### Finding the strain along [001] under uniaxial stress at which Sc2InN3 (I4/mmm) reaches the wanted volume per atom

At which strain along [001] under uniaxial stress does the volume per atom of Sc2InN3 (I4/mmm) come to 11.932 Å³, within 0.006 Å³? We answer this with PBE calculations in GPAW. The available settings are limited to -2.25, -1.5, -0.75 and 0 %.

Run 1 at 0 % gives 11.977 Å³.

So far the result is too high, and stretching a crystal usually gives it more volume. The search therefore moves to −0.75 %, giving 11.935 Å³. This is within tolerance of the target, so the search ends.